One candidate at a time, r2SCAN calculations in the unnamed code give the minimum direct gap of 16 crystals that contain silver, with the aim of reaching 1.99 eV within 0.09 eV. Earlier calculations give the following formation energy for each of the candidates.

```
candidate            formation energy (eV/atom)
NaCdAgSiS4 (I-4)                        -0.8187
BeAg2SnS4 (I-4)                         -0.5655
VAgO3 (Fd-3m)                           -1.6919
ZnAg2SnS4 (I-42m)                       -0.4984
CaLaAgTeO6 (F-43m)                      -1.8970
AgHgAsO3 (Cc)                           -0.6890
Ag2SnTe2Se (Cmc2_1)                     -0.1914
Ag2GeTeS2 (Imm2)                        -0.2405
CuAgBr2 (P3m1)                          -0.4560
AgNbO3 (Fd-3m)                          -2.0082
Mg2AlAgSe4 (I-42m)                      -1.1077
CuAgCl2 (P3m1)                          -0.5638
LiCdAgSiS4 (I-4)                        -0.8691
ZnAg2GeTe2Se2 (P1)                      -0.3016
CdAg2SnTe3S (Cc)                        -0.3034
AgSbS (Pnma)                            -0.1472
```

Since earlier results for crystals that contain silver show that those with a higher formation energy mostly have a smaller minimum direct gap, the formation energy of each candidate offered a guide to where its minimum direct gap would lie.

The first candidate is BeAg2SnS4, and its minimum direct gap comes out as 1.41 eV.

This is below the target, and Mg2AlAgSe4 is chosen next for its lower formation energy of -1.1077 eV/atom. It yields 2.46 eV.

The last two results, joined by a straight line, point to a formation energy of about -0.8650 eV/atom. Running LiCdAgSiS4 (-0.8691 eV/atom), the nearest remaining, gives 2.44 eV.

This is above the target, and AgHgAsO3 is chosen next for its higher formation energy of -0.6890 eV/atom. It yields 1.94 eV.

This matches the target of 1.99 eV, so the search stops with this crystal.